I looked for a crystal among 12 crystals that contain silicon whose volume per atom is 25.56 Å³, allowing 0.40 Å³ either way, using PBEsol in CP2K 2026.2 on one candidate at a time. Each candidate is listed with its mean atomic mass, known beforehand.

| candidate | mean atomic mass (u) |
|---|---|
| Ni3IrSi3Ge (Pm) | 65.65 |
| RuSi2 (I4/mmm) | 52.41 |
| Ti3Pt3SiGe2 (I-4m2) | 100.24 |
| TiPdSi2 (P4/mmm) | 52.61 |
| Hf2Si3Ge (C2) | 85.64 |
| ZrSi3O8 (Cm) | 25.29 |
| SiPb (NiAs type) | 117.64 |
| CoPdSi2 (Pmc2_1) | 55.38 |
| ZrPt6Si6 (P6/mmm) | 110.02 |
| ZnIn2SiO6 (P-6m2) | 41.91 |
| Ba4Si3GeO12 (P1) | 44.91 |
| SiGe (R-3m) | 50.36 |

For crystals that contain silicon, earlier results suggest that the volume per atom is mostly larger when the mean atomic mass is higher. I pick the next candidate with this in mind. My first calculation is for TiPdSi2. The result is 13.97 Å³. Too low, so I move to a higher mean atomic mass and pick SiPb (117.64 u). The result is 25.46 Å³. This crystal meets the target within the tolerance, and I stopped after two runs.